### Picking one of the crystals that contain indium by its band gap

Which crystal should we pick? The candidates are 9 crystals that contain indium. The goal is a band gap of 0.914 eV, within 0.060 eV. We compute the band gap of each candidate separately, with TASK in GPAW 26.7.0. The structures used here were not relaxed with the same method. They had been relaxed with PBEsol first. We already know the mean atomic mass for every candidate. Here it is:

| candidate | mean atomic mass (u) |
|---|---|
| GaInSb2 (P-4m2) | 107.0 |
| AlInP2 (P3m1) | 50.9 |
| AlIn2P3 (P3m1) | 58.3 |
| GaInP2 (P-4m2) | 61.6 |
| InP (zinc blende) | 72.9 |
| GaInN2 (P-4m2) | 53.1 |
| AlInAs2 (P-4m2) | 72.9 |
| InAlN2 (P-4m2) | 42.5 |
| InS (Pnnm) | 73.4 |

Among crystals that contain indium, a higher mean atomic mass mostly goes with a smaller band gap. This guides our choice. First up: AlInAs2. We get a band gap of 1.993 eV. Since the value exceeds the target, the next candidate should have a higher mean atomic mass. This is GaInSb2, at 107.0 u, which yields 0.454 eV. With the result below the target, the search moved to InS, whose mean atomic mass is lower at 73.4 u, and obtained 1.786 eV. So far, nothing fits. Our rule, applied to the results, narrows the mean atomic mass to the range from 73.4 u to 107.0 u. We have no untried crystal in that range. The best we found was GaInSb2, at 0.454 eV.